Our aim is to find the biaxial strain in its plane at which ZrHfSeS3O2 (single layer) has a film height of 6.156 Å, within 0.009 Å. To this end we carry out a series of PBEsol calculations in SIESTA. In answering this, we are restricted to the settings at which a run can be made, namely -2, -1, 0, +1 and +2 %.

The first run, at 0 %, gives 6.215 Å. This is too high, and a single run does not tell us which way to move, so we make a second run at -1 %. It gives 6.259 Å. Fitting a straight line to the last two points, we expect the target at about +1.3 %, so the next run is at +1 %, the nearest available setting. It yields 6.172 Å. Since the last step helped but did not reach the target, we go further, to +2 %, where the calculation gives 6.127 Å. Between the neighbouring settings +1 % and +2 % the result passes through the target of 6.156 Å, but neither of them lands within the tolerance. The best we can offer is +1 %, at 6.172 Å. A straight line through the two results suggests that the target corresponds to roughly +1.4 %.